The search covers 9 crystals with the cubic perovskite structure that contain chlorine, with a target volume per atom of 37.3 Å³ and a tolerance of 0.9 Å³. Calculations are made with PET-OMat-S in UPET 0.3.1, one candidate at a time.

The following table gives the mean atomic mass of each candidate, known in advance.

```
candidate,mean atomic mass (u)
CsCdCl3,70.3
CsPbCl3,89.3
CsCuCl3,60.6
TiClF3,28.1
TaClF3,54.7
CsCaCl3,55.9
CsSnCl3,71.6
CsHgCl3,88.0
RbPbCl3,79.8
```

Among crystals with the cubic perovskite structure that contain chlorine, a higher mean atomic mass has mostly been found together with a larger volume per atom in earlier calculations, and the search is guided accordingly. The first candidate is CsCuCl3, with a volume per atom of 24.7 Å³. This is too low, so a crystal with a higher mean atomic mass is taken next: CsHgCl3, with 88.0 u. It gives 31.5 Å³. Too low. A higher mean atomic mass is chosen next, that of CsPbCl3 (89.3 u), which yields 37.7 Å³. This crystal is therefore the one that was sought, and the search ends.